## Surface energy across films that contain indium: finding a crystal with a set value

We are given 11 films that contain indium and need one with a surface energy of 0.29 J/m², to within 0.03 J/m². Candidates are calculated one by one using SevenNet-l3i5 in SevenNet.

For each candidate, the mean nearest-neighbour distance from earlier calculations is listed here.

```json
[
  {"candidate": "InAgO2(10-10)", "crystal structure": "R-3m", "film": "5.8 Å", "mean nearest-neighbour distance (Å)": 2.052},
  {"candidate": "InSb(110)", "crystal structure": "zinc blende", "film": "14.1 Å", "mean nearest-neighbour distance (Å)": 2.861},
  {"candidate": "In2PN(110)", "crystal structure": "Pmc2_1", "film": "10.0 Å", "mean nearest-neighbour distance (Å)": 2.229},
  {"candidate": "AlInCdO4(11-20)", "crystal structure": "R3m", "film": "8.3 Å", "mean nearest-neighbour distance (Å)": 1.987},
  {"candidate": "LiInO2(001)", "crystal structure": "I4_1/amd", "film": "7.0 Å", "mean nearest-neighbour distance (Å)": 2.190},
  {"candidate": "InN(11-20)", "crystal structure": "wurtzite", "film": "3.6 Å", "mean nearest-neighbour distance (Å)": 2.073},
  {"candidate": "Y2ScInN4(010)", "crystal structure": "C2/m", "film": "6.7 Å", "mean nearest-neighbour distance (Å)": 2.153},
  {"candidate": "Ga5InAs6(10-10)", "crystal structure": "P31m", "film": "18.2 Å", "mean nearest-neighbour distance (Å)": 2.483},
  {"candidate": "In2Ni(101)", "crystal structure": "I4/mcm", "film": "4.2 Å", "mean nearest-neighbour distance (Å)": 2.659},
  {"candidate": "Ga2In2SbAs3(010)", "crystal structure": "Cm", "film": "10.6 Å", "mean nearest-neighbour distance (Å)": 2.563},
  {"candidate": "InCuSe2(110)", "crystal structure": "I-42d", "film": "4.2 Å", "mean nearest-neighbour distance (Å)": 2.441}
]
```

Earlier results for films that contain indium show that those with a larger mean nearest-neighbour distance mostly have a lower surface energy. This guides the choice of the next candidate.

Starting with LiInO2(001), the calculation gives a surface energy of 0.75 J/m². Too high, then. Next is Ga5InAs6(10-10), whose mean nearest-neighbour distance of 2.483 Å is larger, and it yields 0.47 J/m². By a straight line through the two latest results, the target lies near a mean nearest-neighbour distance of 2.671 Å. Trying In2Ni(101) (2.659 Å) gives 0.56 J/m². For In2Ni(101), the outcome runs against the tendency, so mean nearest-neighbour distance does not account for everything. The search goes on. To bring the value down, InSb(110) is calculated (mean nearest-neighbour distance 2.861 Å, larger): 0.28 J/m². With this crystal the search ends after four runs.